### Which of the crystals of space group Immm that contain ruthenium has the formation energy I want?

I had 11 crystals of space group Immm that contain ruthenium and wanted one with a formation energy of 0.481 eV/atom, give or take 0.100 eV/atom. Using PBEsol in VASP 6.6.1, I calculated the formation energy for one candidate after another.

For each candidate, the volume per atom is known from earlier calculations. Here are the values.

| candidate | volume per atom (Å³) |
|---|---|
| NiCu2Ru2 | 12.105 |
| Ni3Ru2Si10 | 13.664 |
| CoRu3 | 12.828 |
| Ni2RuSi6 | 13.537 |
| PtRu3 | 14.304 |
| RuSi3O8 | 8.532 |
| Ru3SiO8 | 9.716 |
| Sc3RuC4 | 11.274 |
| Nb3RuO8 | 11.330 |
| AlRu3 | 13.337 |
| ZrRu2N3 | 10.176 |

To pick the next candidate, I leaned on a pattern seen in earlier results for crystals of space group Immm that contain ruthenium: where the volume per atom is larger, the formation energy is mostly higher as well.

The search opens with Sc3RuC4, whose formation energy turns out to be −0.545 eV/atom. Falling short of the target, I turned to a crystal with a larger volume per atom, AlRu3 at 13.337 Å³. It gives −0.120 eV/atom. The value is too low, so the next candidate has a larger volume per atom: PtRu3, at 14.304 Å³, giving 0.414 eV/atom. This crystal fits the target of 0.481 eV/atom, and I stopped there after three runs.